The aim is an estimated Vickers hardness of 3.10 GPa, within 0.08 GPa, among 13 crystals that contain antimony. Each candidate gets its own PET-OMat-S+D3(BJ) calculation in UPET. The table below collects the mean nearest-neighbour distance of each candidate, known from previous calculations.

```
candidate    structure  mean nearest-neighbour distance (Å)
Ga5Sb3AsP           P1                               2.4752
Ga3InSb4         P-43m                               2.6861
Al4Sb2AsP        I-42m                               2.4724
AlGa4In2Sb7       Imm2                               2.6980
AlGaSbAs            Pm                               2.5111
In4SbAsP2         Amm2                               2.6099
Al7Sb3As4          R3m                               2.5075
In3SbAs2            Cm                               2.6768
AlGa2In3Sb6       P3m1                               2.7181
In4SbAs2P        P-42m                               2.6339
Al2InSbAs2        Imm2                               2.5232
In7Sb3As3P          P1                               2.6588
Al3SbAs2          P3m1                               2.4878
```

Within crystals that contain antimony, earlier results mostly pair a larger mean nearest-neighbour distance with a lower estimated Vickers hardness. The selection follows this.

1. A first calculation on In3SbAs2 returns 3.32 GPa.
2. The result lies above the target, so the search moves to a larger mean nearest-neighbour distance. AlGa4In2Sb7, at 2.6980 Å, gives 3.84 GPa.
3. AlGa4In2Sb7 moves the value away from the target, contrary to the rule of thumb. The mean nearest-neighbour distance alone does not decide the outcome, so the search continues. With the value too high, AlGa2In3Sb6 comes next for its larger mean nearest-neighbour distance of 2.7181 Å, and it gives 3.04 GPa.

Found it. This crystal meets the tolerance after three runs.